The question is at which pressure the density of HfPbSO2 (P4/mmm) reaches 9.052 g/cm³, within 0.040 g/cm³. Calculations with LDA in ABINIT 10.8.3 answer it. The available runs are limited to 0, 3, 6, 9 and 12 GPa.

The search starts at 9 GPa. This gives 9.575 g/cm³. The result so far is too high. Since pressure raises the density, the next setting is 6 GPa. It gives 9.406 g/cm³. A linear estimate from the last two runs puts the target near −0.3 GPa. The closest available setting is 0 GPa, which gives 9.028 g/cm³. This is within the tolerance. The search ends here.